# Finding the strain along [110] under uniaxial stress that gives CdF2 (fluorite) a target minimum direct gap

The question here is at which strain along [110] under uniaxial stress the minimum direct gap of CdF2 (fluorite) reaches 6.070 eV, within 0.005 eV, and we answer it with G0W0@PBE calculations in VASP 6.6.1. The geometries were taken from an earlier relaxation with PBEsol. Runs are only possible at the following settings: -4.5, -3, -1.5 and 0 %.

The search begins at 0 %, where the value is 6.162 eV. The first run used the setting at the very end of the range, and its result came out too high. That leaves only the settings on one side of it, so the next run used -3 %, which gave 6.101 eV. Drawing a straight line through the last two results puts the target near -4.5 %, so we run at -4.5 %, the closest setting available, and get 6.069 eV. With that, the result sits within the tolerance of the target, and the search closes after three runs.